Take 11 crystals of three elements. We're looking for a minimum direct gap of 2.9 eV, to within 0.1 eV. We compute one candidate at a time, with LDA in CP2K 2026.2.

Earlier calculations gave the formation energy for every candidate. The table lists them.

| candidate | formation energy (eV/atom) |
|---|---|
| ZrSnSe4 (I-4) | -0.56 |
| Al8Se7S (Pm) | -0.75 |
| ScAsO4 (I4_1/amd) | -2.49 |
| Mg7SeS6 (Imm2) | -1.40 |
| Al2GaAs3 (P3m1) | -0.44 |
| Mg5ZnS6 (R3) | -1.35 |
| As2Te2S (R-3m) | -0.12 |
| Mo2SeS3 (C2/m) | -1.00 |
| Al2AsP (I-42d) | -0.57 |
| GaAlSb2 (Cm) | -0.16 |
| Cd3SO6 (P2_1/m) | -1.34 |

Earlier results for crystals of three elements show a pattern. Those with a higher formation energy mostly have a smaller minimum direct gap. We use that to pick the next candidate.

1. Start with GaAlSb2. It comes out at 0.4 eV.
2. The value is too low, so we move to a lower formation energy. We take Mg5ZnS6 (-1.35 eV/atom) and get 2.9 eV.

So this is the crystal we were looking for.